### Finding the shear strain between [0001] and [11-20] that gives WMoN2 (P-3m1) a chosen mean nearest-neighbour distance

We want to find the shear strain between [0001] and [11-20] at which WMoN2 (P-3m1) has a mean nearest-neighbour distance of 2.1410 Å, give or take 0.0020 Å. To get there we run PET-OMat-S calculations in UPET 0.3.1. The list of possible settings is short: 0, +1.8, +3.6 and +5.4 %. Nothing outside that list can be run.

The first run is at 0 %, and it gives 2.1875 Å. Since the first run sat at one end of the range and its value was already too high, there is only one direction left to go. So we move to +3.6 %, which gives 2.1562 Å.

From the last two runs, a linear estimate says about +5.3 %. We go to +5.4 %, as close as we can get, and the result is 2.1409 Å. Close enough, so no further runs are needed.